Goal: among 11 crystals that contain gallium, find one whose band gap is 2.784 eV, allowing 0.200 eV either way. We run r2SCAN+rVV10 in VASP for one candidate at a time. We relaxed the structures with LDA first and then ran the calculations on them. The table below gives the mean atomic mass of each candidate, which is known beforehand.

| candidate | mean atomic mass (u) |
|---|---|
| GaSi (zinc blende) | 48.9 |
| Mn6ZnGaN2 (Fm-3m) | 49.3 |
| Al3GaAsP3 (R3m) | 39.8 |
| Ga3SbAsP (Imm2) | 72.8 |
| GaGeSbTe4 (I-4m2) | 110.6 |
| GaGeSbSe4 (I-4m2) | 82.9 |
| Mg2Sc2AlGaO8 (Pm) | 25.9 |
| Sc2AlGa2InN6 (C2) | 37.9 |
| AlGa3P4 (Cm) | 45.0 |
| Sc2AlGaO6 (R3) | 28.3 |
| Y3AlGaIn3N8 (Cm) | 51.2 |

Earlier results for crystals that contain gallium show that those with a higher mean atomic mass mostly have a smaller band gap. We use that to pick the next candidate. The first candidate is AlGa3P4, and its band gap comes out as 1.723 eV. That is too low. The next candidate, Sc2AlGaO6, has a lower mean atomic mass (28.3 u) and gives 5.079 eV. A straight line through the last two results puts the target at a mean atomic mass of about 39.7 u. Of the candidates left, Al3GaAsP3 comes nearest (39.8 u), and it gives 1.628 eV. A linear estimate based on the last two results lands at a mean atomic mass of about 35.9 u. The nearest remaining candidate, Sc2AlGa2InN6 (37.9 u), gives 2.699 eV. So this crystal matches within the tolerance, and the search stops here.